### Search among crystals that contain magnesium for a target band gap

This entry searches 9 crystals that contain magnesium for one with a band gap of 8.3 eV, within 0.1 eV. Candidates are calculated one by one with G0W0@PBE in VASP. Geometries were not relaxed here. They were taken from a relaxation with PBE. The mean atomic mass is known for all candidates and is given here.

\begin{tabular}{lrr}
\hline
candidate & structure & mean atomic mass (u) \\
\hline
MgZn3O4 & Pm & 35.6 \\
Mg2TiGeO6 & R3 & 26.5 \\
MgTiO3 & P4mm & 24.0 \\
Mg5Te3Se2 & C2/m & 66.2 \\
Mg2SiSnO6 & R3 & 29.1 \\
MgH4Cl2O2 & C2/m & 14.6 \\
BaMgTeSe & R3m & 92.1 \\
SrMg2N2 & P-3m1 & 32.8 \\
SrMgS2 & R-3m & 44.0 \\
\hline
\end{tabular}

For crystals that contain magnesium, earlier results indicate that the band gap is mostly smaller where the mean atomic mass is higher. The search uses this to decide which candidate to try. Run 1 is MgTiO3. Its band gap comes out as 4.7 eV. Too low. Next is a crystal with a lower mean atomic mass, MgH4Cl2O2 at 14.6 u. Result: 8.3 eV. This is the one that was looked for, with the target of 8.3 eV met.